This search goes through 9 crystals of space group P-6m2 to find one whose minimum direct gap is 1.111 eV, within 0.020 eV. Candidates are run one at a time with HSE03 in VASP 6.6.1. The relaxation of the structures was carried out with rev-vdW-DF2, before the calculations reported here.

For every candidate, the mean atomic mass is known beforehand and given below.

| candidate | mean atomic mass (u) |
|---|---|
| HgSnS2 | 95.86 |
| AlB3P2N2 | 18.67 |
| MoTeSe | 100.84 |
| BN | 12.41 |
| ZnSnS2 | 62.05 |
| AlB3PN3 | 16.55 |
| BAs | 42.87 |
| BSb | 66.28 |
| BP | 20.89 |

In earlier results for crystals of space group P-6m2, the minimum direct gap has mostly been smaller where the mean atomic mass is higher, so the mean atomic mass serves as a guide for picking candidates.

1. The search begins with AlB3P2N2, whose minimum direct gap is 0.958 eV.
2. The target lies above this result, so the search continues with AlB3PN3, which has a lower mean atomic mass of 16.55 u. It yields 1.110 eV.

Since this matches 1.111 eV within the tolerance, the search ends with this crystal.